# V2C (CdI2 type): adjusting the thickness of a film with (10-10) faces to match a given density of states near the Fermi level

Let us find the thickness of a film with (10-10) faces at which V2C (CdI2 type) reaches a density of states near the Fermi level of 0.742 states/eV per atom, to within 0.030 states/eV per atom. We try settings one at a time, calculating each with SIESTA at the PBE level. The structures used here were relaxed beforehand with PBEsol. Only the settings 5, 7.5, 9.9 and 12.4 Å are open to us, so we work with these.

As a starting point we take 9.9 Å, which gives 0.819 states/eV per atom. Too high so far. To see which way the value moves, we make a second run at 7.5 Å, which gives 0.996 states/eV per atom. The last step went the wrong way, so we try 12.4 Å, on the other side. This gives 0.750 states/eV per atom. The result falls within the tolerance, so the search is finished after three runs.